We want the biaxial strain in the (0001) plane at which the minimum direct gap of SiGe (R-3m) reaches 0.583 eV, within 0.010 eV, and we find it with revPBE calculations in FLEUR. Before these calculations, we relax the crystal structures with a different method, PBE. The runs are limited to -2, -1, 0 and +1 %, and nothing in between.

We start at 0 % and get 0.435 eV. That lands below the target. To see which way to go, we run a second time at -1 % and get 0.522 eV. A straight line through our last two results says about -1.7 %. We pick -2 %, the setting nearest to it, and get 0.578 eV. That is within the tolerance, so we stop here after three runs.

Below, the runs appear in the order we made them, each one as described above.

| strain (%) | minimum direct gap (eV) |
|---|---|
| 0 | 0.435 |
| -1 | 0.522 |
| -2 | 0.578 |